This search sought the isotropic strain giving Ag (hcp) a pressure of 34.2 GPa, within 0.1 GPa. All runs used PBEsol with the unnamed plane-wave code. Runs were possible only at -5.71, -5.69, -5.34, -1.53 and −0.53 %.

Run 1 was made at −5.69 % and gave 34.0 GPa. It is known that compressing the lattice raises the pressure. Because the current value was too low, −5.71 % was chosen next. It gave 34.2 GPa. This was within the tolerance, and the search for 34.2 GPa ended after two runs.